Searching crystals of three elements for a given band gap

The search covers 11 crystals of three elements. Goal: a band gap of 0.894 eV, within 0.090 eV. Each candidate is run separately with RPBE+D3 in GPAW 26.7.0. Structures come from an earlier relaxation with PBE.

For all candidates, the mean atomic mass is available beforehand:

```
candidate  structure  mean atomic mass (u)
GeSnN2          Ima2                  54.8
SrPbO3          Cmcm                  68.6
GaInSb2          R3m                 107.0
Al2BiSb        P-4m2                  96.2
Ga3InSb4        Pmm2                 101.4
In4Sb3As       I-42m                 112.4
Al2SbAs        P-4m2                  62.7
MgZn5S6           Cm                  45.3
La6GaAs       P4/mmm                 122.3
MgGeO3           R32                  29.0
Na2InSn     P6_3/mmc                  69.9
```

The choice rests on earlier results for crystals of three elements. There, the band gap is mostly smaller where the mean atomic mass is higher. First up: Na2InSn. Result: 0.000 eV. Too low. A crystal with a lower mean atomic mass comes next: MgZn5S6, at 45.3 u. It gives 2.364 eV. Linear estimate from the last two results: a mean atomic mass near 60.6 u. Of the remaining candidates, Al2SbAs, at 62.7 u, comes nearest. Result: 0.772 eV. The last two points suggest, on a straight line, a mean atomic mass of about 61.4 u. With 54.8 u, GeSnN2 is the closest remaining choice, giving 0.806 eV. That matches 0.894 eV within the tolerance, so this is the crystal.